The task was to find, by calculation with optB88-vdW in VASP, the strain along [110] under uniaxial stress at which ScGaN2 (P4/mmm) has a volume per atom of 10.831 Å³ within 0.006 Å³. Keep in mind that we can run it at -0.8, 0, +0.8 and +1.6 %, and at no other setting.

The first run, at 0 %, gave 10.747 Å³. The value so far is too low. Since stretching a crystal usually gives it more volume, the next setting belongs on the side that corrects this, so I tried +1.6 %, which gives 10.830 Å³. This result is close enough to 10.831 Å³, so no further runs are needed. The search took two runs in total.